The aim is the biaxial strain in the (0001) plane at which Pt4Te3Se4S (P3m1) has a mean nearest-neighbour distance of 2.571 Å, to within 0.001 Å. Calculations use PBE+D3(BJ) in VASP 6.6.1. Only the settings -1.5, -0.75, 0, +0.75 and +1.5 % are available for calculation, and no values in between can be run.

The first run, at 0 %, gives 2.577 Å. It is known that stretching a crystal usually moves its atoms apart. Because the current value is too high, the next run used −1.5 % and obtained 2.565 Å. Drawing a straight line through the last two results puts the target near −0.75 %. The run at −0.75 %, the nearest setting, gives 2.571 Å. Since the result is within the tolerance, the search ends.

Taken together, the runs form the sequence shown in the table below, from first to last.

```
strain (%)  mean nearest-neighbour distance (Å)
0                                         2.577
−1.5                                      2.565
−0.75                                     2.571
```